The goal here is to find, among 9 crystals of space group Pnnm, a crystal with a shear modulus of 222 GPa, within 1 GPa. Each candidate is calculated separately with PET-OMat-S in UPET. We start from the formation energy of each candidate, which earlier calculations have already provided:

```
candidate  formation energy (eV/atom)
CuAuSn2                         −0.12
WMoN2                           −0.38
Rh2B                            −0.27
NiCuGe2                         −0.09
CuPtGe2                         −0.23
CuPtSn2                         −0.34
Ag2B                             0.76
CoCuGe2                         −0.05
NiAg3                            0.17
```

We can narrow the search with a trend seen in earlier results for crystals of space group Pnnm: those with a higher formation energy mostly have a lower shear modulus. The search starts with CuPtSn2, which gives 35 GPa. Too low. The next choice is WMoN2, with a lower formation energy of −0.38 eV/atom, and it yields 223 GPa. Since this is close enough to 222 GPa, we have found the crystal and stop here after two runs.